## Comparing crystals that contain lead against a target formation energy

Calculations with PBE, run in CP2K 2026.2, are made one candidate at a time to find which of 14 crystals that contain lead reaches a formation energy of -1.2512 eV/atom, within 0.0900 eV/atom.

Already available for all candidates is the mean atomic mass, shown in the table.

```
candidate      structure  mean atomic mass (u)
BaSn2PbO6           Amm2                 67.79
Ti2SnPbO6           P4mm                 51.76
Ba2TiPbO6         P4/mmm                 62.57
BaPb3Se2S2          R-3m                122.62
ZnPb3Te4            R-3m                149.67
SiPb3O8             Cmmm                 64.81
SrIr2PbO6         Pmn2_1                 77.53
CdFe4PbB4           Cmmm                 58.62
AuRhPb4             I422                188.11
ScPb2SbO6          Fm-3m                 67.71
Pb6TeSe5            P3m1                147.14
Cs4Sn3PbI12           Pm                130.89
BaTi2PbO6           Amm2                 53.63
Li2Pb        cubic Laves                 73.69
```

For crystals that contain lead, earlier results suggest that the mean atomic mass and the formation energy tend to rise together. Candidates with a higher mean atomic mass are therefore expected to have a higher formation energy.

Calculating ZnPb3Te4 first gives a formation energy of -0.3231 eV/atom. Since the value is too high, we turn to BaPb3Se2S2, with a lower mean atomic mass of 122.62 u. The result is -0.9032 eV/atom. To bring the value down, the search moves to a lower mean atomic mass. With 77.53 u, SrIr2PbO6 is chosen, and it gives -1.1901 eV/atom. This crystal is the one that was looked for, and the search ends here.